At which strain along [010] under uniaxial stress does the band gap of Ga2O3 (C2/m) come to 2.84 eV, give or take 0.01 eV? We answer this with r2SCAN runs in VASP. The available settings are limited to 0, +1.2, +2.4 and +3.6 %, and the answer must be sought among these.

First run at 0 %: 2.92 eV. Since the first run already used an extreme setting and its value was too high, the search can only move one way. +1.2 % is next and gives 2.88 eV. Going by a linear estimate, about +2.4 %. The nearest setting is +2.4 %, giving 2.84 eV. That meets the target: +2.4 % gives 2.84 eV, after three runs.